# Searching sheets that contain scandium for a target minimum direct gap

Which of 11 sheets that contain scandium has a minimum direct gap of 0.5 eV, within 0.1 eV? We calculate the minimum direct gap for one candidate at a time with PBE in CP2K. Previous calculations provide the mean nearest-neighbour distance of each candidate. The table lists them.

```
candidate   mean nearest-neighbour distance (Å)
ScSbS3                                     2.62
ScInTe3                                    2.84
NaScI4                                     2.94
MgSc2Se4                                   2.57
Sc2ZnSe4                                   2.56
ScAlO3                                     1.91
ScGe2SbS5                                  2.65
ScInSb2Te6                                 2.94
LaScGeI2                                   3.01
ScInSe3                                    2.62
ScGeSbTe4                                  2.92
```

Within sheets that contain scandium, earlier results show that the minimum direct gap is mostly smaller when the mean nearest-neighbour distance is larger. Candidates are chosen with this in mind.

1. The first candidate is ScSbS3. Its minimum direct gap comes out as 1.7 eV.
2. We need a lower value and therefore a larger mean nearest-neighbour distance. The next candidate, LaScGeI2 (3.01 Å), yields 0.5 eV.

This is the crystal the search was looking for.